## Tuning Co3Ni2Si10 (Immm) to a chosen in-plane stress by varying the biaxial strain in the (001) plane

Using Quantum ESPRESSO 7.5 with PBEsol, we search for the biaxial strain in the (001) plane at which Co3Ni2Si10 (Immm) has an in-plane stress of -4.093 GPa, to within 0.700 GPa. Runs can be done at -2, -1, +1 and +2 %, but not at any setting in between or beyond.

A first calculation at +1 % yields 3.245 GPa. The value we have is too high, and we know that more stretching needs more tensile stress. That points us to -1 %. This run gives -3.693 GPa. That falls close enough to -4.093 GPa, and the search is done.